### The volume per atom of ScAlN2 (C2/m) as a function of biaxial strain in the (010) plane

This section determines the biaxial strain in the (010) plane at which the volume per atom of ScAlN2 (C2/m) reaches 9.947 Å³, within 0.020 Å³. The answer is obtained from PBEsol calculations in the unnamed plane-wave code. The available runs are restricted to the settings -1.6, -0.8, 0, +0.8 and +1.6 %.

At 0 %, the first run yields 9.822 Å³.
As the current value is too low and stretching a crystal usually gives it more volume, the search moves to +0.8 %. The result there is 9.947 Å³.
The result agrees with the target of 9.947 Å³ within the tolerance, so no further run is needed.